Goal: find the biaxial strain in the (001) plane that brings the volume per atom of Nb2CN (Imm2) to 11.59 Å³ within 0.01 Å³, using SevenNet-0 calculations in SevenNet 0.13.0. I can run the calculation at 0, +0.5, +1 and +1.5 % and at no other setting.

Starting point: 0 %, with a result of 11.52 Å³. Status: the value is too low. From physics, stretching a crystal usually gives it more volume. I therefore ran +1 % next, which returned 11.66 Å³. A linear estimate from the last two points puts the target near +0.50 %. I ran the closest setting, +0.5 %, and got 11.59 Å³. That is within tolerance, so I stopped there.